Among 11 crystals that contain strontium, which has a maximum zone-centre phonon frequency without LO shift of 342.7 cm⁻¹, within 20.0 cm⁻¹? We calculate the maximum zone-centre phonon frequency without LO shift for one candidate after another with MACE-MPA-0 in MACE.

For each candidate, the volume per atom from earlier calculations is:

```json
[
  {"candidate": "SrPbSe2 (R-3m)", "volume per atom (Å³)": 31.0},
  {"candidate": "Sr2MgReS6 (Fm-3m)", "volume per atom (Å³)": 22.4},
  {"candidate": "SrSi2PbO6 (P4/mmm)", "volume per atom (Å³)": 10.3},
  {"candidate": "SrLi2Ta2Te7 (I4/mmm)", "volume per atom (Å³)": 28.3},
  {"candidate": "Sr2NbPbO6 (Fm-3m)", "volume per atom (Å³)": 15.8},
  {"candidate": "Sr4Al2PN (Amm2)", "volume per atom (Å³)": 29.0},
  {"candidate": "Ba2SrZr3O9 (Pmm2)", "volume per atom (Å³)": 15.2},
  {"candidate": "BaSrZr2O6 (I-42m)", "volume per atom (Å³)": 14.9},
  {"candidate": "Sr2CaWO6 (Pmmn)", "volume per atom (Å³)": 14.9},
  {"candidate": "Sr2ZrTiO6 (P4/mmm)", "volume per atom (Å³)": 13.5},
  {"candidate": "Sr2RuBiO6 (P4/mmm)", "volume per atom (Å³)": 14.8}
]
```

Earlier results for crystals that contain strontium show that those with a larger volume per atom mostly have a lower maximum zone-centre phonon frequency without LO shift. This guides the choice of the next candidate.

We begin with Sr2CaWO6 and obtain 818.9 cm⁻¹. This result is too high. A crystal with a larger volume per atom is tried next. That is Sr4Al2PN, with a volume per atom of 29.0 Å³. It gives 334.6 cm⁻¹. Since this agrees with the target 342.7 cm⁻¹, the crystal sought has been found.